For GaSb (zinc blende), we are looking for the biaxial strain in the (001) plane that gives a density of 5.51 g/cm³ within 0.01 g/cm³. Each run is a PBEsol calculation in VASP 6.6.1. The available settings are 0, +1, +2 and +3 %, and nothing in between can be run.

The first run, at 0 %, gives 5.57 g/cm³.
Our current value is too high, and stretching a crystal usually lowers its density. That tells us which side to search, so the next setting was +2 %, giving 5.46 g/cm³.
Drawing a straight line through the last two results puts the target near +1.1 %. We ran the closest available setting, +1 %, and got 5.51 g/cm³.
We are now within the tolerance of the target, so no further runs are needed. In total the search took three runs.